We are looking for a maximum atomic spin moment of 3.63 μB, within 0.10 μB, among 14 films that contain nickel. The maximum atomic spin moment is calculated for one crystal at a time, with PBEsol in the unnamed plane-wave code. Earlier calculations give the density of states near the Fermi level for each candidate, as listed here.

```
candidate          crystal structure                     film  DOS within 0.2 eV of the Fermi level (states/eV per atom)
Mn2Ni5W3(110)                      –   9 Å, Mn at the surface                                                        1.0
MnFeNiPt(11-20)                  R3m                    6.7 Å                                                        1.1
Mn4Ni4N(111)                       –   8 Å, Ni at the surface                                                        1.4
Ni3Au2(10-11)                   R-3m                    9.4 Å                                                        1.4
FeCo2Ni4(11-20)                 R-3m                    6.1 Å                                                        1.2
Co3Ni2Pt(001)               I4_1/amd                    5.3 Å                                                        1.6
Fe2Ni3(10-11)                   R-3m                    6.4 Å                                                        1.2
FeNiCu(11-20)                   P3m1                    6.2 Å                                                        0.9
Ni4Cu2Pt3(001)                     –  12 Å, Cu at the surface                                                        1.3
Fe3Co4Ni6Pt2(100)                  –  11 Å, Pt at the surface                                                        1.2
Fe2Co3NiPt(100)                    –  10 Å, Pt at the surface                                                        1.0
Mn2Fe3Ni5(101)                     –  10 Å, Mn at the surface                                                        0.8
MnNi2Sn(110)                 Heusler                    8.4 Å                                                        0.6
FeCoNi(010)                     Imm2                    5.3 Å                                                        1.2
```

This trend holds for films that contain nickel in earlier results: a higher density of states near the Fermi level mostly comes with a smaller maximum atomic spin moment. It helps us decide which candidate to try. Starting with Fe2Ni3(10-11), we get 2.79 μB. This is too low, so a crystal with a lower density of states near the Fermi level is chosen next: Mn2Ni5W3(110), with a density of states near the Fermi level of 1.0 states/eV per atom. It gives 3.48 μB. Being below the target, the result points to a lower density of states near the Fermi level. For FeNiCu(11-20) (density of states near the Fermi level 0.9 states/eV per atom), the calculation gave 2.87 μB. This time the rule of thumb failed: FeNiCu(11-20) took us further from the target. The density of states near the Fermi level alone does not decide the outcome. Since the result is too low, MnNi2Sn(110) comes next. Its density of states near the Fermi level of 0.6 states/eV per atom is lower. The calculation gives 3.70 μB. This crystal fits the target, and the search is done.